**A crystal with the wanted elastic constant C33 among crystals that contain magnesium**

Task: among 8 crystals that contain magnesium, locate one whose elastic constant C33 lies within 3 GPa of 75 GPa. Each candidate gets its own PBE calculation in VASP 6.6.1. Below, the table gives each candidate with its formation energy from earlier calculations.

| candidate | structure | formation energy (eV/atom) |
|---|---|---|
| RbMgScN2 | P-4m2 | -0.7962 |
| Mg3Zn2CdTe6 | P3m1 | -0.6516 |
| MgZn2CdTe4 | P3m1 | -0.5440 |
| CaMg2Sb2 | P-3m1 | -0.7166 |
| MgTiGeSnO6 | R3 | -2.1019 |
| SrMg2Sb2 | P-3m1 | -0.7574 |
| MgSiO3 | R32 | -2.6151 |
| Li2MgPbP2O8 | P-3 | -2.3368 |

The choice follows a trend from earlier results: in crystals that contain magnesium, the formation energy and elastic constant C33 mostly move in opposite directions, so a higher formation energy points to a lower elastic constant C33.

The calculation for MgSiO3, our first pick, gives 439 GPa. Too high. We pick MgZn2CdTe4 with a higher formation energy of -0.5440 eV/atom and obtain 74 GPa. This crystal fits 75 GPa, so the search closes after two runs.